### Which of the crystals of space group P-4m2 has the transverse speed of sound I want?

I had 9 crystals of space group P-4m2 and wanted one with a transverse speed of sound of 3.42 km/s, give or take 0.07 km/s. Using MACE-MPA-0+D3(BJ) in MACE, I calculated the transverse speed of sound for one candidate after another. The table below lists the mean nearest-neighbour distance for every candidate, taken from earlier calculations.

\begin{tabular}{lr}
\hline
candidate & mean nearest-neighbour distance (Å) \\
\hline
Hf4Ti2SiGeO16 & 1.812 \\
InAgSe2 & 2.626 \\
YAlN2 & 2.025 \\
GaAlP2 & 2.359 \\
LiInSe2 & 2.516 \\
GaAlSb2 & 2.654 \\
GaIn3Bi2As2 & 2.695 \\
Al2GaInP4 & 2.391 \\
GaInAs2 & 2.528 \\
\hline
\end{tabular}

To pick the next candidate, I leaned on a pattern seen in earlier results for crystals of space group P-4m2: where the mean nearest-neighbour distance is larger, the transverse speed of sound is mostly lower.

1. First up is GaAlP2, with a transverse speed of sound of 3.60 km/s.
2. Since the value is too high, I chose Al2GaInP4, with a mean nearest-neighbour distance of 2.391 Å, which is larger. The result is 3.39 km/s.

That value is what I was looking for, so the search ends with this crystal.